This section describes a search for the pressure that brings the volume per atom of TaNb2N3 (C2/m) to 10.09 Å³, within a tolerance of 0.02 Å³. All runs used PBEsol in Quantum ESPRESSO. Runs could be performed only at 0, 5, 10 and 15 GPa.

The first run, at 0 GPa, gives 10.51 Å³. Our value is too high. We know that pressure lowers the volume per atom, so the next setting to try is 5 GPa, and it yields 10.36 Å³. Fitting a straight line to the last two points gives an estimate of about 14.0 GPa. The next run is at the nearest available setting, 15 GPa, and gives 10.09 Å³. This is within the tolerance of the target, and the search ends here.